At which biaxial strain in the (11-20) plane does the band gap of Si2GeN4 (R3m) reach 3.69 eV, within 0.03 eV? Calculations with HSE06@PBE in GPAW 26.7.0 answer this. The geometries used here were relaxed with LDA first. Runs are possible only at 0, +1.2, +2.4 and +3.6 %.

The first run, at 0 %, gives 3.96 eV. The first run at an extreme setting gave a value that was too high. This leaves settings on one side only. We therefore try +1.2 %. The result is 3.85 eV.

By a linear estimate, the target lies at about +2.9 %. The next run is at +2.4 %, the nearest available setting. It yields 3.67 eV. This result meets the target. The search stops after three runs.

All runs described above are listed here in order.

\begin{tabular}{lr}
\hline
strain (\%) & band gap (eV) \\
\hline
0 & 3.96 \\
1.2 & 3.85 \\
2.4 & 3.67 \\
\hline
\end{tabular}